Screening crystals of two elements by volume per atom

This search asks which of 12 crystals of two elements has a volume per atom of 11.40 Å³ to within 0.90 Å³. Candidates are calculated one by one with rVV10, using VASP.

The mean atomic mass is already known for every candidate and is listed below.

| candidate | structure | mean atomic mass (u) |
|---|---|---|
| Ti3Au | Pm-3n | 85.1 |
| NbW | CsCl type | 138.4 |
| Sb2Se3 | Pnma | 96.1 |
| FeCo2 | P-3m1 | 57.9 |
| SnTe | Pnma | 123.2 |
| MgC2 | rutile | 16.1 |
| SrSi2 | P4_332 | 47.9 |
| RhTe2 | CdI2 type | 119.4 |
| AlCo | CsCl type | 43.0 |
| CdI2 | R-3m | 122.1 |
| SiGe2 | I-4m2 | 57.8 |
| TiV | WC type | 49.4 |

Earlier results for crystals of two elements show that those with a higher mean atomic mass mostly have a larger volume per atom. This guides the choice of candidates.

1. Our first choice is Ti3Au, with a result of 16.91 Å³.
2. Too high, so we pick a lower mean atomic mass. For FeCo2, with 57.9 u, we get 11.33 Å³.

This crystal meets the target of 11.40 Å³, so the search stops after two runs.